Using G0W0@PBE in VASP 6.6.1, we calculate the band gap of 12 crystals of space group R32 one at a time until one reaches 4.246 eV, within 0.200 eV. The crystal structures entering these calculations had been relaxed with PBEsol in a prior step. We start from the mean atomic mass of the candidates, which is known and listed here.

| candidate | mean atomic mass (u) |
|---|---|
| SrZrAl2O6 | 32.9 |
| KLiBi2O6 | 56.0 |
| LaAl2InO6 | 40.4 |
| ScGaO3 | 32.5 |
| MgSiO3 | 20.1 |
| ZnSiO3 | 28.3 |
| CdTiO3 | 41.7 |
| LaScAl2O6 | 33.4 |
| NaLiBi2O6 | 54.4 |
| AlInO3 | 38.0 |
| Ta2CuAgO6 | 62.9 |
| ZrCdO3 | 50.3 |

The choice of candidates is guided by earlier results for crystals of space group R32, in which a higher mean atomic mass usually came with a smaller band gap. For MgSiO3, the first candidate, the calculated band gap is 7.872 eV. As the value is too high, the next candidate should have a higher mean atomic mass. For CdTiO3, with 41.7 u, the calculation gives 3.251 eV. Drawing a straight line through the two most recent results, the target corresponds to a mean atomic mass of roughly 37.0 u. Of the candidates left, AlInO3 (38.0 u) is nearest, and its result is 4.263 eV. The search thus ends with this crystal, which matches the target of 4.246 eV within the tolerance. In total it took three runs.